# Share of Mg replaced by Cd and the mean nearest-neighbour distance of Mg4SiSnO8 (F-43m)

The task is to find the share of Mg replaced by Cd that brings the mean nearest-neighbour distance of Mg4SiSnO8 (F-43m) to 1.9411 Å. A deviation of up to 0.0040 Å is accepted. We use r2SCAN in the unnamed plane-wave code. Only the settings 0, 25, 50, 75 and 100 % are available for runs.

At 75 %, the first run yields 1.9169 Å. This value is too low. With only one run, the direction is open. A second run at 50 % gives 1.9005 Å. This moved away from the target. We turn to the other side, at 100 %. The result is 1.9394 Å. The value falls within the tolerance. The search took three runs in all.